The search concerns 11 crystals that contain sulfur, of which one with an effective hole mass of 1.211 mₑ (within 0.020 mₑ) is wanted. Each effective hole mass is calculated separately with LDA in Quantum ESPRESSO. The crystal structures had been relaxed beforehand with PBE+D3(BJ). The band gap of each candidate is known from earlier calculations and is listed below.

| candidate | band gap (eV) |
|---|---|
| WMoSeS3 (Cm) | 0.7 |
| MgAl2Se2S2 (R-3m) | 2.1 |
| Pd3P2S8 (P-3m1) | 1.4 |
| Al4TeSe2S (R3m) | 0.6 |
| Al4Te2SeS (P31m) | 0.7 |
| Zr2SeS3 (P3m1) | 0.4 |
| MoS2 (P6_3/mmc) | 0.7 |
| WSeS (P6_3mc) | 0.7 |
| Sn3Se4S2 (R3) | 0.4 |
| WMo3S8 (Imm2) | 0.7 |
| Ga4TeSe2S (R3m) | 0.4 |

The choice is guided by earlier results for crystals that contain sulfur, in which those with a larger band gap mostly have a larger effective hole mass.

1. For WMoSeS3, taken first, the effective hole mass is found to be 0.730 mₑ.
2. Too low a value is obtained, so the search moves to a larger band gap. For Pd3P2S8, with 1.4 eV, the result is 1.210 mₑ.

This crystal is therefore the one sought, and the search is ended.